This entry records a search among 12 crystals of four elements for one with an effective hole mass of 0.35 mₑ, within 0.02 mₑ. Candidates are calculated one after another with r2SCAN+D3(BJ), using VASP 6.6.1. These calculations start from structures that had already been relaxed with PBE+D3(BJ).

Earlier calculations give the following band gap for the candidates:

| candidate | structure | band gap (eV) |
|---|---|---|
| GaInSeS | Cm | 1.4 |
| GaBAsN | P-6m2 | 0.9 |
| Ga3InSe3S | P3m1 | 1.2 |
| GaIn3Te2Se2 | P3m1 | 0.4 |
| Bi2Sb2Te5S | Pm | 0.4 |
| BiSbTeSe2 | R3m | 0.6 |
| Bi2Sb2Se3S3 | Pm | 0.4 |
| Ga4In4Se5S3 | P3m1 | 1.0 |
| HgPbTeSe | P6_3mc | 0.6 |
| Ga3InSeS3 | P3m1 | 1.6 |
| Al4Te2SeS | P3 | 1.2 |
| Na4SrTe2F2 | P4/mmm | 0.9 |

Candidates are picked using a trend seen in earlier results for crystals of four elements, where a larger band gap mostly goes with a larger effective hole mass. Starting with Ga4In4Se5S3, the result is 0.30 mₑ. The value is below the target. The next candidate has a larger band gap: Ga3InSe3S, at 1.2 eV, which gives 0.30 mₑ. This is too low, so a crystal with a larger band gap is tried next: GaInSeS, whose band gap is 1.4 eV. It gives 0.35 mₑ. With this result the crystal sought has been found, and the search ends.